Tuning the lattice parameter c of In2Ag (I4/mcm) by varying the pressure

The aim was a lattice parameter c of 5.543 Å for In2Ag (I4/mcm), within 0.005 Å, by varying the pressure. Calculations used PET-OMAD-S in UPET. Only 0, 1, 2 and 4 GPa are available as settings for the runs.

A first calculation at 2 GPa yields 5.535 Å. The current result is too low. Because pressure usually shortens the lattice parameters, the search moved to 1 GPa, which gave 5.559 Å. 1 GPa and 2 GPa are adjacent settings, and the target of 5.543 Å falls between their results. Neither result lies within the tolerance. The search therefore ends without a match. The nearest result is 5.535 Å, from 2 GPa. By linear interpolation, the target would be reached near 1.7 GPa.